Which of 10 crystals that contain gallium has a band gap of 2.28 eV, within 0.20 eV? Calculations in the unnamed code with r2SCAN answer this, one candidate after another.

We already have the mean nearest-neighbour distance of each candidate from earlier calculations. The values are as follows.

| candidate | mean nearest-neighbour distance (Å) |
|---|---|
| NbGaO4 (I-4m2) | 1.97 |
| Ga2PN (Pmn2_1) | 2.06 |
| YGa3N4 (Cm) | 1.98 |
| LaY2GaO6 (P3m1) | 2.21 |
| SrGa2Ge2O8 (P-3) | 1.81 |
| ScGaO3 (R-3) | 1.97 |
| AlGaCu2Se4 (I-4) | 2.41 |
| TiGa (P4/mmm) | 2.79 |
| AlGaO3 (R3) | 1.87 |
| Al2Ga2As3P (Fmm2) | 2.41 |

Earlier results for crystals that contain gallium help here. In them, mean nearest-neighbour distance and band gap mostly move in opposite directions. The choice of candidate follows from this. The search begins with YGa3N4, which gives 1.72 eV. This result is too low. A crystal with a smaller mean nearest-neighbour distance is tried next. That is SrGa2Ge2O8, with a mean nearest-neighbour distance of 1.81 Å. It gives 3.70 eV. The value is too high. We therefore choose a crystal with a larger mean nearest-neighbour distance. That crystal is NbGaO4, with 1.97 Å. It gives 2.23 eV. This crystal meets the target within the tolerance. No further candidates are needed.